**Searching crystals of space group I-42d that contain nitrogen for a crystal of given band gap**

I looked for a crystal among 16 crystals of space group I-42d that contain nitrogen whose band gap is 2.212 eV to within 0.200 eV, computing one at a time with r2SCAN in VASP. The structures were relaxed with PBEsol beforehand. For all candidates the mean atomic mass is known already:

| candidate | mean atomic mass (u) |
|---|---|
| CaCN2 | 20.03 |
| MgCN2 | 16.08 |
| HfSi2N4 | 41.53 |
| GaAlN2 | 31.18 |
| NaSbN2 | 43.19 |
| Si2GeN4 | 26.40 |
| InAlN2 | 42.45 |
| NaPN2 | 20.49 |
| MgSiN2 | 20.10 |
| CdCN2 | 38.11 |
| ZnCN2 | 26.35 |
| ScInN2 | 46.95 |
| YGaN2 | 46.66 |
| TiAlN2 | 25.72 |
| GaInN2 | 53.14 |
| Ge2SiN4 | 32.77 |

The choice uses a trend from earlier results for crystals of space group I-42d that contain nitrogen: where the mean atomic mass is higher, the band gap is mostly smaller.

1. HfSi2N4 goes first and gives a band gap of 3.627 eV.
2. Above the target. A higher mean atomic mass is tried with GaInN2 (53.14 u), which gives 0.808 eV.
3. Linear estimate: the target sits at a mean atomic mass near 47.36 u. Of the remaining candidates, ScInN2 (46.95 u) is closest, giving 2.287 eV.

This crystal fits, so the search stops.